We want to find which of 8 tungsten-doped crystals has a substitution energy of 1.2 eV, within 0.1 eV. We calculate the substitution energy for one candidate at a time with SevenNet-l3i5 in SevenNet 0.13.0. Earlier calculations supply the change in volume per atom for all candidates, and I list them here.

```
candidate  crystal structure                     defect  change in volume (%)
TaMoCN                  P3m1  W-doped, cell of 32 atoms                −0.174
HfTa2C3                P-3m1  W-doped, cell of 24 atoms                −1.456
HfTi2N3                P-3m1  W-doped, cell of 24 atoms                −1.129
TiC                rock salt  W-doped, cell of 32 atoms                 0.074
Ta2NbGe6                C222  W-doped, cell of 36 atoms                −0.634
MoSi2                 I4/mmm  W-doped, cell of 27 atoms                 0.087
Co3Mo               P6_3/mmc  W-doped, cell of 24 atoms                 0.156
Hf8CN4                  R-3m  W-doped, cell of 52 atoms                −0.883
```

The choice follows a trend from earlier results. In tungsten-doped crystals, the substitution energy is mostly lower when the change in volume per atom is larger.

Our first calculation treats W-doped TaMoCN and gives a substitution energy of 0.4 eV.

Since the last value is too low, the next candidate is W-doped Ta2NbGe6, with a smaller change in volume per atom of −0.634 %. We obtain 1.1 eV.

The result falls within the tolerance, so this is the crystal the search is after.